## Searching over the pressure for a wanted lattice parameter a of WSeS (R3m)

We look for the pressure at which WSeS (R3m) has a lattice parameter a of 3.217 Å. A result within 0.001 Å of this counts as a match. All runs use vdW-DF-cx in Quantum ESPRESSO. It helps to know from the start that runs are possible only at 0, 1, 2 and 3 GPa and at no setting in between.

As a starting point we choose 1 GPa, and the calculation gives 3.209 Å. The value so far is too low. We know that pressure usually shortens the lattice parameters, so the next setting should lie on the side this points to. We try 0 GPa, which gives 3.217 Å. We have reached 3.217 Å within the tolerance, and the search ends here.